## Finding the biaxial strain in the (001) plane at which Ti5NiPd2Si8 (Pm) reaches a given density

For Ti5NiPd2Si8 (Pm), the density depends on the biaxial strain in the (001) plane. The aim is a density of 5.48 g/cm³, within 0.01 g/cm³. We calculate it with PBEsol in VASP. Calculations are available only at the following settings: -2, -1, 0, +1 and +2 %.

The search starts at 0 %, which gives 5.41 g/cm³. The current value is too low. We recall that stretching a crystal usually lowers its density. This points to -1 % as the next setting, and the calculation gives 5.47 g/cm³. This is within the tolerance. No further run is needed.